Our target is a phonon-limited electron mobility at 300 K normal to the strained plane of 777.2 cm²/(V s) for ZnSe (zinc blende), within 3.0 cm²/(V s), and the setting to vary is the biaxial strain in the (001) plane. Each run is a PBEsol calculation in Quantum ESPRESSO 7.5. Mobilities combine HSE06 bands (VASP) with GGA electron–phonon couplings (Quantum ESPRESSO). Only certain settings are open to the calculations here, namely -2, -1, 0, +1 and +2 %.

At −1 %, the starting point, the result is 807.0 cm²/(V s). This is above the target, but one run alone cannot say in which direction to move. A second run at 0 % gives 793.5 cm²/(V s). The linear estimate from the two latest runs is about +1.2 %. Running at +1 %, the nearest possible setting, gives 778.8 cm²/(V s). That meets the target: at +1 %, the result is 778.8 cm²/(V s), close enough to 777.2 cm²/(V s), after three runs.